Finding the biaxial strain in the (111) plane at which Y3ScCu4 (Im-3m) reaches a target in-plane stress

Our aim is to find the biaxial strain in the (111) plane at which Y3ScCu4 (Im-3m) has an in-plane stress of -1.420 GPa, within 0.100 GPa. To this end we carry out a series of r2SCAN calculations in the unnamed code. The only settings at which we can run the calculation are -1, -0.5, +0.5 and +1 %.

The first run, at +1 %, gives 1.383 GPa. To correct a value that is too high, we use the fact that more stretching needs more tensile stress. It points to -0.5 % as the next setting, for which we find -0.714 GPa. If we draw a straight line through the last two results, it meets the target at roughly -1.01 %. We therefore run at -1 %, the closest setting available, and obtain -1.453 GPa. That falls within the tolerance, so no further runs are needed, and the search is complete after three runs.